### Selection of a crystal by minimum direct gap from crystals that contain indium

Among 12 crystals that contain indium, one with a minimum direct gap of 0.42 eV, within 0.07 eV, is sought. The minimum direct gap is calculated for one candidate after another with r2SCAN in the unnamed plane-wave code. The mean nearest-neighbour distance of each candidate is known from earlier calculations and is listed below.

```json
[
  {"candidate": "Al3InN4 (P3m1)", "mean nearest-neighbour distance (Å)": 1.91},
  {"candidate": "ScAl2InCd2O8 (Pm)", "mean nearest-neighbour distance (Å)": 1.98},
  {"candidate": "AlIn5As2P4 (Cm)", "mean nearest-neighbour distance (Å)": 2.49},
  {"candidate": "In4As3P (Amm2)", "mean nearest-neighbour distance (Å)": 2.60},
  {"candidate": "Ga5In3N8 (P3m1)", "mean nearest-neighbour distance (Å)": 1.98},
  {"candidate": "In6S7 (P2_1/m)", "mean nearest-neighbour distance (Å)": 2.61},
  {"candidate": "AlInAs2 (R3m)", "mean nearest-neighbour distance (Å)": 2.50},
  {"candidate": "AlGa2In3As6 (C222)", "mean nearest-neighbour distance (Å)": 2.52},
  {"candidate": "GaIn5SbP5 (Pmm2)", "mean nearest-neighbour distance (Å)": 2.55},
  {"candidate": "InAuS3 (C2/c)", "mean nearest-neighbour distance (Å)": 2.41},
  {"candidate": "AlGaIn2AsP3 (Pmm2)", "mean nearest-neighbour distance (Å)": 2.44},
  {"candidate": "K2InBO4 (F-43m)", "mean nearest-neighbour distance (Å)": 2.00}
]
```

Earlier results for crystals that contain indium indicate that a larger mean nearest-neighbour distance mostly comes with a smaller minimum direct gap, and the candidates are chosen with this in mind.

1. A minimum direct gap of 1.47 eV is obtained for the first candidate, AlGaIn2AsP3.
2. Too high a value is obtained, so the search moves to a larger mean nearest-neighbour distance. For In6S7, with 2.61 Å, the result is 0.46 eV.

The target value of 0.42 eV is reached with this crystal, after two runs in total.